We look among 12 crystals of space group Fmmm for a mean nearest-neighbour distance of 2.11 Å within 0.02 Å, calculating one candidate after another with PBEsol in the unnamed plane-wave code. The mean atomic mass, already known, is listed for each candidate:

```
candidate  mean atomic mass (u)
Al2Co3Ag3                  69.3
Fe2Co3Ni3                  58.1
TiMnB                      37.9
W2MoSi6                    70.2
NbMnB                      52.9
TaW2Si6                    79.7
FeCoB                      41.9
VW2Si6                     65.2
HfMoSi                    100.8
NbW2Si6                    69.9
HfTi3Mn4                   67.7
Al2Co3Cu3                  52.7
```

In earlier results for crystals of space group Fmmm, mean atomic masses and mean nearest-neighbour distances mostly rise together, a higher mean atomic mass going with a larger mean nearest-neighbour distance. This guides the choice. The first candidate is NbMnB, with a mean nearest-neighbour distance of 2.29 Å. To come down, the search turns to a lower mean atomic mass: FeCoB (mean atomic mass 41.9 u) yields 2.11 Å. The result meets 2.11 Å within the tolerance, and this crystal is the one looked for.